**Finding the biaxial strain in the (0001) plane that gives TaVSe4 (P-6m2) the wanted mean nearest-neighbour distance**

In this exercise, the biaxial strain in the (0001) plane is varied until the mean nearest-neighbour distance of TaVSe4 (P-6m2) lies within 0.0010 Å of 2.5313 Å. The mean nearest-neighbour distance is calculated with PBE+D3(BJ) in VASP. The settings that can be run are -1.6, -0.8, 0, +0.8 and +1.6 %, and nothing in between.

We start at -1.6 % and obtain 2.5276 Å. So far the result is too low, and it is known that stretching a crystal usually moves its atoms apart. The search therefore continues with -0.8 % and obtains 2.5338 Å. Between the neighbouring settings -1.6 % and -0.8 %, the results bracket 2.5313 Å, yet both miss the tolerance. Of the two, -0.8 % comes closest with 2.5338 Å. Interpolating linearly, the target would be reached near -1.12 %.